Finding the biaxial strain in the (111) plane that gives Li2S (antifluorite) a wanted strain normal to the plane

At which biaxial strain in the (111) plane does the strain normal to the plane of Li2S (antifluorite) reach 0.341 %, within 0.070 %? To answer this, calculations with SevenNet-0 in SevenNet are run at several settings. The calculations, however, can only be carried out at -2.4, -1.2, +1.2 and +2.4 %, and at no other settings.

At +1.2 %, the initial run gives a value of -0.328 %. The result up to this point is too low. It is known that a crystal that is stretched in a plane usually gets thinner across it, so the setting has to be shifted accordingly, and with -2.4 % the calculation gives 0.680 %. Drawing a straight line through the two latest results, we expect the target near -1.2 %. We therefore run at -1.2 %, the closest setting available, and obtain 0.325 %. That is within the tolerance around the target of 0.341 %, which brings the search to an end.

All of the calculations mentioned above appear in the table below, listed in the order in which they were run.

| strain (%) | normal strain (%) |
|---|---|
| 1.2 | -0.328 |
| -2.4 | 0.680 |
| -1.2 | 0.325 |